### Target volume per atom among crystals of space group F-43m

This search goes through 15 crystals of space group F-43m to find a volume per atom of 18.3 Å³ within 0.3 Å³. The calculations use CHGNet 0.3.0 in the chgnet package, one candidate at a time.

The mean atomic mass is available for all candidates and appears in the following table.

| candidate | mean atomic mass (u) |
|---|---|
| BaSrHfTiO6 | 54.7 |
| NaLaTiTaO6 | 48.7 |
| MgCdCo4O8 | 35.7 |
| CoCuRh4O8 | 47.3 |
| CsRbSiF6 | 40.1 |
| Mg4TiSnO8 | 28.0 |
| CdCo4HgO8 | 48.3 |
| ZnFe4GeO8 | 35.0 |
| VAlRe2 | 112.6 |
| Li2InPd | 58.8 |
| MoTeS | 85.2 |
| Be5Pt | 40.0 |
| FeCoAgPb | 107.5 |
| NbFeCoSi | 58.9 |
| Mn2CoGe | 60.4 |

We rely on a trend found in earlier results for crystals of space group F-43m. A higher mean atomic mass there mostly comes with a larger volume per atom. This trend informs which candidate to try. Starting with ZnFe4GeO8, the result is 11.1 Å³. Since the value is too low, MoTeS is taken next for its higher mean atomic mass of 85.2 u. The result is 22.4 Å³. A linear estimate from the last two results places the target near a mean atomic mass of 67.0 u. The closest remaining candidate is Mn2CoGe, at 60.4 u, which gives 11.8 Å³. The search ended without a match after three runs. Based on the results so far and the search rule, the sought crystal should have a mean atomic mass between 60.4 u and 85.2 u. None of the untried candidates falls in this range. The closest result was that of MoTeS, with 22.4 Å³.